Objective: the biaxial strain in the (110) plane at which MnPt (P4/mmm) has an in-plane stress of −3.271 GPa, to within 0.300 GPa. Method: PBEsol as implemented in SIESTA. Calculations are available only at the following settings: -1, -0.5, +0.5 and +1 %.

An initial run at −0.5 % gives −1.584 GPa. The current value is too high. Since more stretching needs more tensile stress, the next run uses −1 % and gives −3.333 GPa. As this is within tolerance of the target value, no further runs are needed.